Choosing the biaxial strain in the (0001) plane for a desired in-plane stress in WMoSe2S2 (P3m1)

The aim of this search is to find the biaxial strain in the (0001) plane at which the in-plane stress of WMoSe2S2 (P3m1) reaches -2.83 GPa, within 0.60 GPa. The question is answered with PBE+D3(BJ) calculations in the unnamed code. Runs can be carried out only at -2.4, -1.2, +1.2 and +2.4 %, so the answer has to be found among these settings.

As a starting point, a run at -2.4 % yields -6.78 GPa. So far the value is too low. Since more stretching needs more tensile stress, the next setting should lie on the side that corrects this, and +1.2 % was chosen. It gave 2.95 GPa. A straight line through the last two results reaches the target at about -0.9 %. The nearest available setting is -1.2 %, which gives -3.23 GPa. The value now agrees with the target of -2.83 GPa within the tolerance, and the search is complete after three runs.